# Finding the biaxial strain in the (0001) plane that gives Sb (R-3m) a target density

For Sb (R-3m), we look for the biaxial strain in the (0001) plane giving a density of 6.87 g/cm³, accepting results within 0.01 g/cm³. The calculations use SCAN in VASP. The workflow supports runs at the following settings only: -2, -1, 0, +1 and +2 %.

At -1 %, the initial run yields 6.81 g/cm³. Because stretching a crystal usually lowers its density and the current value is too low, the workflow selects -2 % as the next setting. It returns 6.87 g/cm³. That is within the tolerance of the target value, and no further runs are needed.